The search is among 13 crystals that contain silicon. The target is an effective hole mass of 0.780 mₑ, within 0.080 mₑ. Calculations are made singly, with PBE in GPAW 26.7.0. Earlier calculations give the following values of band gap for the candidates.

```
candidate	band gap (eV)
Si3Ge (Pm)	0.5
Tl2SiF6 (Fm-3m)	4.9
SiSn2PbO8 (C2)	0.4
TiPtSi (half-Heusler)	0.9
SiGe2SnS8 (C2)	1.6
HfSi3O8 (P2/m)	1.8
Si2P2O (Cmc2_1)	1.5
TiSi2SnO8 (Pmmn)	1.8
Hf4Ti2SiGeO16 (Pmmm)	1.5
SiAs2O7 (P6_3/m)	2.9
Hf2SiGeO8 (I-4m2)	4.7
TiSiS4 (P2)	1.0
Ti3Pt3SiGe2 (I-4m2)	0.9
```

The choice is guided by earlier results for crystals that contain silicon. In these, a larger band gap mostly went with a larger effective hole mass. The first candidate is Hf4Ti2SiGeO16. Its effective hole mass comes out as 1.919 mₑ. The value is too high. The next candidate, Si3Ge, has a smaller band gap (0.5 eV). For it, 0.178 mₑ is obtained. This is too low. So a crystal with a larger band gap is taken next: TiSiS4, with 1.0 eV. It gives 0.998 mₑ. The result is too high. A smaller band gap is therefore sought. TiPtSi is chosen (0.9 eV), and it gives 0.754 mₑ. With this crystal, the search is complete after four runs.